### Screening crystals of the CsCl type for a target lattice parameter a

Which of 10 crystals of the CsCl type has a lattice parameter a of 4.05 Å, within 0.04 Å? To find out, the lattice parameter a is calculated with BLYP+D3(BJ) in VASP 6.6.1, one candidate at a time.

What is known beforehand is the mean atomic mass of each crystal, listed in the table below.

\begin{tabular}{lr}
\hline
candidate & mean atomic mass (u) \\
\hline
NaCl & 29 \\
AlFe & 41 \\
TiCo & 53 \\
AlCu & 45 \\
AlRu & 64 \\
LaIn & 127 \\
ClO & 26 \\
PbTe & 167 \\
LiF & 13 \\
CuPd & 85 \\
\hline
\end{tabular}

The choice is guided by a trend seen in earlier results for crystals of the CsCl type: those with a higher mean atomic mass mostly have a larger lattice parameter a as well.

The first candidate is AlRu, and its lattice parameter a comes out at 2.97 Å.

The value lies below the target. A higher mean atomic mass is needed, and PbTe, with 167 u, gives 4.08 Å.

This is within the tolerance of the target value, so this crystal is the answer.